# Selecting a crystal from crystals of two elements by its minimum direct gap

The aim is to find which of 11 crystals of two elements has a minimum direct gap of 1.55 eV, within 0.20 eV. The minimum direct gap is calculated for one candidate at a time, with WC in Elk. Each crystal structure had first been relaxed using PBE.

For all candidates, the mean atomic mass is known in advance. It is listed in the following table.

```
candidate           mean atomic mass (u)
TiO2 (P4_2/mnm)                     26.6
WN2 (Fd-3m)                         70.6
WO3 (ReO3 type)                     58.0
TiO2 (P4_2/nmc)                     26.6
SiC (wurtzite)                      20.0
LiCl (CsCl type)                    21.2
CsAu (CsCl type)                   164.9
AlAs (wurtzite)                     51.0
GeC (wurtzite)                      42.3
LiCl (zinc blende)                  21.2
SnC (wurtzite)                      65.4
```

Within crystals of two elements, earlier results show a trend. Those whose mean atomic mass is higher mostly have a minimum direct gap that is smaller. This trend guides which candidate is taken next.

1. The search starts with SiC, which gives 3.85 eV.
2. Since the result lies above the target, a crystal with a higher mean atomic mass is taken next: WN2, at 70.6 u, which gives 0.66 eV.
3. A straight line through the last two results puts the target at a mean atomic mass of about 56.5 u. Of the crystals left, WO3 comes nearest (58.0 u) and gives 1.60 eV.

The target was 1.55 eV, and this result lies within the tolerance. This crystal is therefore the one that was sought.